## Worked example: the biaxial strain in its plane at which SnS2 (single layer) reaches a given maximum zone-centre phonon frequency without LO shift

Here the biaxial strain in its plane is varied until the maximum zone-centre phonon frequency without LO shift of SnS2 (single layer) lies within 1.0 cm⁻¹ of 349.8 cm⁻¹. Every run uses LDA and the program GPAW. The settings at which a run can be made are 0, +0.75, +1.5 and +3 %, and none besides.

The first run, at 0 %, gives 360.9 cm⁻¹.

The opening run, at an extreme setting, gave too high a value. That leaves settings on a single side. Next is +1.5 %, with a result of 350.2 cm⁻¹.

This meets the target of 349.8 cm⁻¹ within the tolerance, and the search ends after two runs.